## Searching crystals that contain niobium for a target density of states near the Fermi level

Calculations with PBE in GPAW, made for one candidate at a time, are to find which of 9 crystals that contain niobium has a density of states near the Fermi level of 0.312 states/eV per atom, within 0.050 states/eV per atom. The structures entering these calculations are those obtained earlier by relaxation with r2SCAN. The search can draw on the mean atomic mass of each candidate, already known and given in the table below.

```
candidate    structure  mean atomic mass (u)
Ta2Nb3C5          Immm                  70.1
TiTaNbN3          Imm2                  60.6
ZrNbPb2O6       P4/mmm                  69.5
Nb2Al3CuRu4       Amm2                  73.5
Nb3Sn            Pm-3n                  99.4
NbN            WC type                  53.5
NbWSiC            Pmm2                  79.2
Nb3Ga            Pm-3n                  87.1
Ta2Nb3P5          Immm                  79.5
```

Since earlier results for crystals that contain niobium mostly pair a higher mean atomic mass with a higher density of states near the Fermi level, the candidates are chosen accordingly.

First, Nb2Al3CuRu4 is calculated. Its density of states near the Fermi level comes out as 0.541 states/eV per atom.

To bring the value down, a crystal with a lower mean atomic mass is needed. Ta2Nb3C5, with 70.1 u, gives 0.344 states/eV per atom.

With this result the search is complete after two runs, and this crystal is the one sought.